### Screening crystals of space group P-62m for a chosen value of density

I want to find which of 12 crystals of space group P-62m has a density of 8.3 g/cm³, within 0.3 g/cm³. I calculate the density one candidate at a time with MACE-MPA-0 in MACE 0.3.16. For each candidate the table gives the known mean atomic mass.

| candidate | mean atomic mass (u) |
|---|---|
| TiVGe | 57.1 |
| YMgAg | 73.7 |
| Li6CoPb2 | 57.2 |
| InPd5 | 107.8 |
| Ti3V3Si2Ge | 47.2 |
| Sc6CoTe2 | 64.9 |
| NbPdSi | 75.8 |
| FeReAs | 105.7 |
| Ti3Pt3Si2Ge | 95.3 |
| GaFe6Ge2 | 61.1 |
| Ni6Si2B | 46.6 |
| Hf6AgBi2 | 177.4 |

In earlier results for crystals of space group P-62m, the mean atomic mass and the density mostly rise together, with a higher mean atomic mass usually meaning a higher density. This guides my choice.

My first calculation is for Li6CoPb2. The result is 5.0 g/cm³. The value falls short, so the next candidate is Ti3Pt3Si2Ge, with the higher mean atomic mass of 95.3 u. I get 10.3 g/cm³. Going by a straight line through the last two results, the target lies near a mean atomic mass of 80.9 u. The closest remaining candidate is NbPdSi, at 75.8 u, which gives 8.4 g/cm³. This is the crystal I was looking for.